Among 11 crystals of space group P3m1, a crystal with an effective hole mass within 0.1 mₑ of 0.5 mₑ is sought. Each candidate is calculated in turn with rev-vdW-DF2, using VASP.

The band gap of each candidate, known from earlier calculations, is listed below.

| candidate | band gap (eV) |
|---|---|
| Ca3SnBr8 | 2.289 |
| ScGa2BN4 | 1.920 |
| GeBi3SbS7 | 0.523 |
| Ga7InSe7S | 0.631 |
| W4Se7S | 0.815 |
| ZnPb2I6 | 1.397 |
| Zr2HfSe3S3 | 0.472 |
| YGa2BN4 | 1.295 |
| Zr2Sn3Se5S5 | 0.482 |
| SnPb2I6 | 1.919 |
| Sc2GeSb2Te7 | 0.426 |

Since earlier results for crystals of space group P3m1 mostly pair a larger band gap with a larger effective hole mass, the candidates are chosen accordingly.

1. The search begins with ZnPb2I6. Its effective hole mass is 0.7 mₑ.
2. Above the target, the search moves to a smaller band gap and takes W4Se7S (0.815 eV). This gives 1.1 mₑ.
3. Contrary to the rule of thumb, W4Se7S lies further from the target. The band gap alone does not decide the result, and the search goes on. Being above the target, this calls for a smaller band gap. Zr2HfSe3S3, at 0.472 eV, gives 0.3 mₑ.
4. Joining the last two results by a straight line gives about 0.558 eV as the band gap for the target. GeBi3SbS7, with 0.523 eV, is nearest among those left and gives 0.4 mₑ.

With a result inside the tolerance, this is the crystal sought, found after four runs.